Among 14 crystals that contain nitrogen, we searched for one with a mean nearest-neighbour distance of 2.0435 Å, within 0.0100 Å, calculating the mean nearest-neighbour distance with PET-MAD-S 1.6 in UPET for one candidate at a time.

The table below gives the known mean atomic mass of each candidate.

```
candidate          mean atomic mass (u)
TaWMoN3 (P3m1)                    83.79
Sc5AlN6 (P31m)                    27.98
InN (NiAs type)                   64.41
TiNbCN (C2/m)                     41.70
Y3SiBrN4 (P-43m)                  47.86
HfNbN2 (Pmm2)                     74.85
TaCr3CN3 (P3m1)                   48.87
Al5InN6 (P3m1)                    27.81
Mg2CdC3N6 (C2/m)                  23.42
GaIn3N4 (P2/m)                    58.78
Ti5SiN8 (F-43m)                   27.11
Nb2AlN3 (C2/m)                    42.47
Sc3GaIn2N6 (P2/m)                 43.19
ScHfN2F (P-6m2)                   54.09
```

Previous results on crystals that contain nitrogen showed the mean atomic mass and the mean nearest-neighbour distance mostly rising together, those with a higher mean atomic mass having a larger mean nearest-neighbour distance. This guided the search. The calculation for ScHfN2F, the first candidate, yielded 2.0680 Å. As the result was too high, TaCr3CN3 followed, with a lower mean atomic mass of 48.87 u. It gave 2.0482 Å. After two runs, TaCr3CN3 was found to meet the target, with 2.0482 Å.